To find where the density of Cu2WS4 (P-42m) comes to 4.773 g/cm³, within 0.020 g/cm³, we vary the biaxial strain in the (001) plane and calculate each setting with rev-vdW-DF2 in CP2K 2026.2. Only the settings -3, -1.5, 0, +1.5 and +3 % are available for calculation.

The search opens at -3 % with a result of 4.974 g/cm³.

So far the result is too high, and physics points the way: stretching a crystal usually lowers its density. The search therefore tries 0 % and obtains 4.770 g/cm³.

This result lies close enough to the target of 4.773 g/cm³, and the search ends after two runs.

Between the runs, an interpolation puts the exact target of 4.773 g/cm³ at about -0.04 %.